Selecting from crystals of space group R3m by minimum direct gap

The target is a minimum direct gap of 3.40 eV, within 0.10 eV, among 9 crystals of space group R3m. Each candidate is calculated separately with LDA in CP2K. Relaxation of the structures was done separately, with r2SCAN. The table lists the known mean atomic mass of every candidate.

```
candidate,mean atomic mass (u)
ScH3C3O6,13.85
In5B2N7,49.55
Ga5B2N7,33.45
Al5B2N7,18.18
Zn3AlInO6,39.45
YSc2In2N5,47.85
ZrTiPb2O6,64.95
CdS,72.23
CdPb4Te4S,148.37
```

Earlier results for crystals of space group R3m show that those with a higher mean atomic mass mostly have lower values of minimum direct gap. This guides the choice.

The first candidate is Ga5B2N7, with a minimum direct gap of 2.49 eV.

That is too low, so a crystal with a lower mean atomic mass comes next: ScH3C3O6, with 13.85 u. It gives 3.46 eV.

This crystal is the one looked for, found after two runs.